## A screen of films that contain gallium for a target surface energy

This entry searches 11 films that contain gallium for a surface energy of 1.745 J/m². A deviation of 0.070 J/m² is accepted. Each candidate is calculated in turn with PBEsol in VASP. The following table shows the mean nearest-neighbour distance for each candidate. The values come from earlier calculations.

| candidate | crystal structure | film | mean nearest-neighbour distance (Å) |
|---|---|---|---|
| GaFe3(0001) | P6_3/mmc | 6.2 Å | 2.4782 |
| Sc3Ga2N5(001) | C2/m | 9.8 Å | 2.0231 |
| AlGa2Sb2As(11-20) | P3m1 | 4.2 Å | 2.5122 |
| Ga5Sb4As(100) | I-4 | 4.8 Å | 2.6536 |
| Al3Ga2Sb5(100) | Imm2 | 4.4 Å | 2.6141 |
| Al3GaP4(010) | Cm | 7.7 Å | 2.3235 |
| Ga3As2P(010) | Imm2 | 11.8 Å | 2.3805 |
| Lu2MgGa(110) | Heusler | 10.0 Å | 3.0124 |
| Al2GaN3(010) | Imm2 | 9.4 Å | 1.8579 |
| GaP(001) | rock salt | 12.7 Å | 2.4985 |
| Ta4GaSe8(001) | F-43m | 15.5 Å | 2.4840 |

For films that contain gallium, the mean nearest-neighbour distance and the surface energy tend to move in opposite directions. A larger mean nearest-neighbour distance usually means a lower surface energy. The search uses this pattern. First, AlGa2Sb2As(11-20) is calculated. It gives 0.483 J/m². A result that is too low calls for a smaller mean nearest-neighbour distance. The candidate Al2GaN3(010) has 1.8579 Å. It yields 2.446 J/m². The last two results, joined by a straight line, suggest a mean nearest-neighbour distance of about 2.0916 Å. Among those left, Sc3Ga2N5(001) (2.0231 Å) is closest, and it gives 1.899 J/m². The value is too high. The search moves to a larger mean nearest-neighbour distance. For Al3GaP4(010), with 2.3235 Å, the result is 0.860 J/m². The search ends without a match. The results so far and the rule that guided the search place the wanted mean nearest-neighbour distance between 2.0231 Å and 2.3235 Å. No untried candidate has a mean nearest-neighbour distance in that range. The closest result was that of Sc3Ga2N5(001), at 1.899 J/m².